Goal: find, among 9 films that contain aluminium, a crystal whose ionisation energy is within 0.100 eV of 7.103 eV. The ionisation energy of each candidate is calculated separately with vdW-DF in SIESTA 5.4.2. All calculations used structures relaxed beforehand with PBE.

Values of band gap from earlier calculations are available for all candidates and are shown in the following table.

```
candidate          crystal structure                    film  band gap (eV)
AlGa4As5(010)                     Cm                   4.1 Å           1.75
Al2O3(0001)                     R-3c                   6.6 Å           5.06
Al2PN(11-20)                     R3m                   5.2 Å           0.94
AlBN2(11-20)                    P3m1                   5.7 Å           2.37
Al5As2N3(100)                  I-4m2                   3.5 Å           0.38
AlGaO3(100)                     C2/m                   5.9 Å           3.05
Al6Ga4Sb5As5(100)                  –  8 Å, Sb at the surface           0.76
Al3Ga2As5(100)                     –  8 Å, As at the surface           1.35
Al6Ga4As5P5(100)                   –   8 Å, P at the surface           1.42
```

Earlier results for films that contain aluminium show that those with a larger band gap mostly have a higher ionisation energy. This guides the choice of candidates. Candidate 1, Al5As2N3(100), yields 3.747 eV. Too low. Next is Al2O3(0001), whose band gap is larger at 5.06 eV. Result: 7.172 eV. This crystal meets the target of 7.103 eV, and the search stops here.